To find which of 10 crystals that contain aluminium reaches a minimum direct gap of 1.5 eV (within 0.1 eV), I calculated candidates one after the other using PBEsol in Elk. Relaxation of the structures was done earlier, with PBE.

Each candidate's mean atomic mass was known in advance:

```
candidate    structure  mean atomic mass (u)
AlInP2           P-4m2                    51
Al2SbP             R3m                    52
NbAlFe2        Heusler                    58
Sc2AlN3         I4/mmm                    26
Al2AsP            P3m1                    40
AlN          NiAs type                    20
AlAs       zinc blende                    51
Al3SbAs2          P3m1                    59
Al4AsP3          P-4m2                    34
NbAlO4           P-4m2                    31
```

Earlier results for crystals that contain aluminium show that those with a higher mean atomic mass mostly have a smaller minimum direct gap, so I used that to guide the choice.

The first candidate was Al2SbP, and its minimum direct gap came out as 0.3 eV.

The value was below the target. Going to a lower mean atomic mass meant Al4AsP3, at 34 u, which gave 1.4 eV.

This one fits, and the search ended after two runs.